I looked for the strain along [100] under uniaxial stress at which Nb2WMoS8 (Pmm2) has a volume per atom of 18.225 Å³, within 0.020 Å³. The runs used PBE+D3(BJ) in the unnamed code. We can only run it at 0, +1, +2 and +3 %.

I started at +1 %. That gave 18.174 Å³. The value so far is too low. We know that stretching a crystal usually gives it more volume. So I tried +2 % next. It gives 18.286 Å³. Between +1 % and +2 % there is no other setting. The target of 18.225 Å³ is between their results, yet neither is within the tolerance. So I stop here. The closest is +1 %, at 18.174 Å³. Interpolating gives about +1.5 %.